## Screening crystals that contain barium for a target elastic constant C13

The target is an elastic constant C13 of 63.69 GPa within 2.00 GPa. Candidates are 8 crystals that contain barium, calculated successively with SevenNet-0 in SevenNet.

Previously calculated formation energies of the candidates are given below.

| candidate | structure | formation energy (eV/atom) |
|---|---|---|
| Ba3CaMg2B3O9F3 | R3 | -3.01 |
| Ba2ZrTiO6 | P4mm | -3.18 |
| BaHfSO2 | P4/mmm | -2.76 |
| Ba2ZrPbO6 | P4/mmm | -2.50 |
| Ba2TiNbTe6 | P-3m1 | -1.05 |
| BaPbH6 | R-3m | 0.02 |
| BaIn2AuGe | I4mm | -0.50 |
| BaSrPb2O6 | P4/mmm | -1.69 |

For crystals that contain barium, earlier results link a higher formation energy mostly to a lower elastic constant C13. This guides the selection.

We start with Ba2ZrTiO6, whose elastic constant C13 comes out as 80.67 GPa. The result exceeds the target. Next is Ba2ZrPbO6, with a higher formation energy of -2.50 eV/atom, which yields 63.73 GPa. With this result, the crystal matching 63.69 GPa is found.